Selecting from crystals of space group P3m1 on the basis of density

Among 11 crystals of space group P3m1, the aim is to find one with a density of 5.446 g/cm³, within 0.300 g/cm³, by calculating the density with WC in SIESTA for one candidate after another. The following table gives the known mean atomic mass of each candidate.

```
candidate	mean atomic mass (u)
ZnHgTeSe	118
Zn2HgTe2Se	111
Si2SnPb	96
MgCd2Se2S	73
HfMoCN	75
HfTaNbN3	82
GaSb2AsP2	75
YScO3	36
MgZnS2	38
GeSn	96
Ga2SbP	73
```

The choice is guided by earlier results for crystals of space group P3m1: in these, a higher mean atomic mass mostly comes with a higher density.

1. Calculated first, ZnHgTeSe gives 6.769 g/cm³.
2. That is too high, so a crystal with a lower mean atomic mass comes next: Zn2HgTe2Se, whose mean atomic mass is 111 u. It gives 6.374 g/cm³.
3. With the result above the target, Si2SnPb is chosen for its lower mean atomic mass of 96 u. It gives 5.533 g/cm³.

Since this is within the tolerance of the target value, this crystal is the one that was looked for, found after three runs.